Calculations with MS2 in GPAW 26.7.0 are used, one candidate at a time, to find which of 14 crystals that contain phosphorus has a band gap of 1.203 eV to within 0.200 eV. Prior to the calculations reported here, each structure was relaxed with r2SCAN. Each candidate's mean atomic mass is known in advance, as the following table shows.

\begin{tabular}{lr}
\hline
candidate & mean atomic mass (u) \\
\hline
Sn3P4 (P-43m) & 68.58 \\
AlPO4 (I-4) & 20.33 \\
Si3P4 (P-43m) & 29.74 \\
Na2PC2N (Pmm2) & 19.16 \\
AlGaAsP (R3m) & 50.65 \\
NbP (WC type) & 61.94 \\
KPH2SeO3 (Cm) & 24.88 \\
TaNbP2 (Imm2) & 83.95 \\
AlInAsP (P3m1) & 61.92 \\
In2AsP (P-4m2) & 83.88 \\
Ga8AsP7 (Cm) & 53.10 \\
CoP (Pnma) & 44.95 \\
Ge3P4 (P-43m) & 48.83 \\
AlGaIn2As3P (Cm) & 72.76 \\
\hline
\end{tabular}

As earlier results for crystals that contain phosphorus show, those with a higher mean atomic mass tend to have a smaller band gap, which serves as a guide in choosing candidates. With KPH2SeO3 as the first candidate, the result is 4.602 eV. To bring the value down, the next candidate is Sn3P4, whose mean atomic mass is higher at 68.58 u. The result is 1.257 eV. Here the tolerance is met, and this crystal is the one that was looked for.